The aim was to find the pressure for which the lattice parameter c of Fe3Co2Cu7 (P-4m2) equals 10.660 Å within 0.010 Å. All runs used MACE-MPA-0 in MACE 0.3.16. Calculations are available only at the following settings: 0, 4, 8 and 16 GPa.

The search started at 16 GPa with a result of 10.411 Å. It is known that pressure usually shortens the lattice parameters. As the value so far was too low, the search moved to 8 GPa, where the result was 10.515 Å. The straight line through the last two points meets the target at roughly -3.2 GPa. We therefore ran 0 GPa, the nearest available setting, and obtained 10.661 Å. The tolerance is thus satisfied, and the search terminates after three runs.